Matching a wanted mean nearest-neighbour distance across crystals of three elements

Among 10 crystals of three elements, we look for one with a mean nearest-neighbour distance of 2.46 Å, to within 0.04 Å. Candidates are calculated one after another with MACE-MPA-0+D3(BJ) in MACE 0.3.16. Known values of the mean atomic mass for the candidates are listed here.

```
candidate             mean atomic mass (u)
CuAgS (Cmcm)                            68
AlHO2 (Cmc2_1)                          15
Na2PbO2 (P2_12_12_1)                    57
ZrPtS4 (P-3m1)                          69
Hf2CO6 (C2)                             52
NaNbO3 (R3c)                            33
ZnCdO2 (Pmc2_1)                         52
In4AsP3 (Amm2)                          78
Sn5SeS9 (P3m1)                          64
Sr3ZnO4 (Pm-3m)                         49
```

Earlier results for crystals of three elements show that those with a higher mean atomic mass mostly have a larger mean nearest-neighbour distance. This guides the choice of the next candidate.

Starting with In4AsP3, the mean nearest-neighbour distance comes out as 2.57 Å.

Too high, so we move to a lower mean atomic mass. For ZrPtS4, with 69 u, the result is 2.48 Å.

This crystal is the one sought, and the search ends.